Target formation energy within crystals that contain zirconium

Sought among 12 crystals that contain zirconium: a formation energy of −3.1100 eV/atom, within 0.1000 eV/atom. Candidates are calculated one at a time with SevenNet-0 in SevenNet.

The mean nearest-neighbour distance of the candidates, from earlier calculations:

\begin{tabular}{lrr}
\hline
candidate & structure & mean nearest-neighbour distance (Å) \\
\hline
ZrTiSe4 & P2\_1 & 2.6199 \\
ZrTi3O8 & I-42m & 1.9106 \\
Y4ZrHfO10 & Amm2 & 2.1373 \\
Zr2Hf2SiGe3O16 & P-4m2 & 1.8003 \\
ZrHfTiMoSi8 & P2 & 2.5726 \\
ZrHf3O8 & P2/m & 2.0997 \\
Zr3Ti3Al2Ni & Amm2 & 2.6939 \\
ZrHfMo2N4 & Pmm2 & 2.2115 \\
Zr6Al2CO & C2/m & 2.4041 \\
Zr2HfTiO8 & P-4m2 & 2.0476 \\
ZrHfCrN3 & I4mm & 2.2030 \\
ZrHfCd2O6 & Fm-3m & 2.2240 \\
\hline
\end{tabular}

Previous results for crystals that contain zirconium mostly pair a larger mean nearest-neighbour distance with a higher formation energy, and candidates are chosen accordingly.

ZrHfMo2N4 first. Its formation energy comes out as −0.9512 eV/atom.

The value is above the target, so the next candidate has a smaller mean nearest-neighbour distance. This is ZrTi3O8 (1.9106 Å), which gives −3.0655 eV/atom.

Close enough to −3.1100 eV/atom, so this is the crystal sought.